# Setting the in-plane stress of IrTe2 (CdI2 type) by adjusting the biaxial strain in the (11-20) plane

The aim is to find the biaxial strain in the (11-20) plane giving IrTe2 (CdI2 type) an in-plane stress of -1.76 GPa, accurate to 0.20 GPa. Each run is a PBE+D3(BJ) calculation in VASP. We can run calculations at -1.5, -0.75, +0.75 and +1.5 % and at no other settings.

We start at -0.75 %, which gives -0.84 GPa. So far the result is too high, and we know that more stretching needs more tensile stress. That points to -1.5 % as the next setting. It gives -1.78 GPa. That is within the tolerance, and the search is complete. If we interpolate between the runs, exactly -1.76 GPa corresponds to about -1.484 %.